The question addressed here is which biaxial strain in the (0001) plane gives CoNi4Cu5 (P-6m2) a density of 9.50 g/cm³, to within 0.02 g/cm³. Runs are carried out with PET-MAD-S 1.6 in UPET. Only the settings -2.25, -1.5, -0.75 and 0 % are available for these runs.

Run one is made at 0 % and gives 9.39 g/cm³. It is known that stretching a crystal usually lowers its density. With the present value too low, the search therefore moves to -0.75 %, which returns 9.49 g/cm³. The target is reached to within tolerance, and the search ends.